## Finding a target minimum direct gap among crystals that contain thorium

Here is how I searched the 12 crystals that contain thorium for one with a minimum direct gap of 5.6 eV, to within 0.2 eV. Each minimum direct gap was calculated separately with r2SCAN in VASP 6.6.1. The following table gives the volume per atom of all the candidates, as found in earlier calculations.

| candidate | structure | volume per atom (Å³) |
|---|---|---|
| ThSeO | P4/nmm | 19.221 |
| ThO2 | fluorite | 14.654 |
| ThHfSi2O8 | I-4m2 | 12.067 |
| ThGeO4 | I4_1/amd | 14.414 |
| ThCN | C2/m | 16.956 |
| ThTi2O6 | C2/m | 12.935 |
| ThPtSn | half-Heusler | 26.180 |
| ThNiSn | half-Heusler | 23.541 |
| ThSO | P4/nmm | 17.848 |
| ThPdSn | half-Heusler | 25.990 |
| Th2ZrO6 | P-3m1 | 13.453 |
| ThSiO4 | I4_1/amd | 13.486 |

Earlier results for crystals that contain thorium show that those with a larger volume per atom mostly have a smaller minimum direct gap, and I used this to guide the choice.

I started with Th2ZrO6, whose minimum direct gap came out at 4.4 eV. Since the result was below the target, I moved to ThHfSi2O8, with a smaller volume per atom of 12.067 Å³, and got 5.5 eV. That matches 5.6 eV, so this crystal is the one the search was after.